At which pressure does the lattice parameter c of Sc (hcp) come to 5.01 Å, within 0.01 Å? The question was answered with PET-OMat-S calculations carried out in UPET 0.3.1. Runs are available at 0, 1.5, 3 and 4.5 GPa and at no other settings, which means the setting in question can only be one of these.

The first run, at 0 GPa, gives 5.14 Å.
It is known that pressure usually shortens the lattice parameters. With the current value too high, this pointed the search toward 3 GPa, and the run there gave 5.05 Å.
A straight line through the last two runs reaches the target at about 4.3 GPa, so the nearest available setting, 4.5 GPa, is taken next and gives 5.02 Å.
That is close enough to 5.01 Å to fall within the tolerance, and no further runs were needed.